Among 8 crystals of space group P3m1, one with a minimum optical phonon frequency within 5 cm⁻¹ of 47 cm⁻¹ is sought. Calculations with PBEsol in VASP are run for one candidate at a time. The table below lists the volume per atom of each candidate, taken from earlier calculations.

| candidate | volume per atom (Å³) |
|---|---|
| Al2BAs2P | 19.01 |
| Cd6TeSe3S2 | 28.00 |
| ScAlAs2 | 25.41 |
| TaWCN | 10.54 |
| Al2BAs3 | 19.82 |
| TiTaN | 12.60 |
| Ca2BiCl | 34.19 |
| MgZn3Te4 | 29.24 |

Among crystals of space group P3m1, a larger volume per atom has mostly gone with a lower minimum optical phonon frequency in earlier results, and the search uses this as a guide.

Starting with TaWCN, the calculation gives 163 cm⁻¹. That is too high, so a crystal with a larger volume per atom comes next: Cd6TeSe3S2, with 28.00 Å³. It gives 16 cm⁻¹. A linear estimate from the last two results gives a volume per atom of about 24.32 Å³. With 25.41 Å³, ScAlAs2 is the closest of the remaining crystals, and it yields 46 cm⁻¹. The target of 47 cm⁻¹ is met by ScAlAs2, at 46 cm⁻¹, and the search ends after three runs.